The target is a density of 5.540 g/cm³ (within 0.007 g/cm³) for Ba3SrNb2O9 (P6_3/mmc). Calculations with PBE in Quantum ESPRESSO locate the required biaxial strain in the (0001) plane. Runs are available at -2.25, -1.5, -0.75 and 0 % and at no intermediate values.

We start at 0 % and obtain 5.396 g/cm³.

At this stage the result is too low. It is known that stretching a crystal usually lowers its density. The search therefore moves to -0.75 %, which yields 5.442 g/cm³.

A straight line through the last two runs reaches the target near -2.35 %. The nearest available setting, -2.25 %, gives 5.543 g/cm³.

Since this matches the target of 5.540 g/cm³ within the tolerance, no further runs are needed.